Among 10 crystals that contain selenium, we look for one with a density of 4.7 g/cm³, to within 0.2 g/cm³. Candidates are calculated one after another with MACE-MPA-0+D3(BJ) in MACE. The candidates, with their known mean atomic mass:

| candidate | structure | mean atomic mass (u) |
|---|---|---|
| Sn3Se2S4 | P-3m1 | 71.37 |
| Mg4TeSe3 | Cm | 57.72 |
| ZnBe3Se4 | R3m | 51.04 |
| Hg2TeSe | R3m | 151.94 |
| W2Se3S | C2/m | 106.11 |
| Zn3Cd3Se5S | P3m1 | 80.02 |
| ZrHfSe2S2 | Cm | 81.96 |
| Bi2Sb6Te6Se5S | Pm | 117.05 |
| WSe2 | P6_3/mmc | 113.93 |
| Al6In2Te2Se3S3 | P3m1 | 61.24 |

Within crystals that contain selenium, earlier results show that candidates with a higher mean atomic mass mostly have a higher density. The next candidate is chosen accordingly.

1. We start with WSe2. The result is 9.2 g/cm³.
2. The last result is too high, so the next candidate has a lower mean atomic mass: ZnBe3Se4, with 51.04 u. It gives 4.6 g/cm³.

This crystal meets the target 4.7 g/cm³ within the tolerance, so it is the one sought. The search ends after two runs.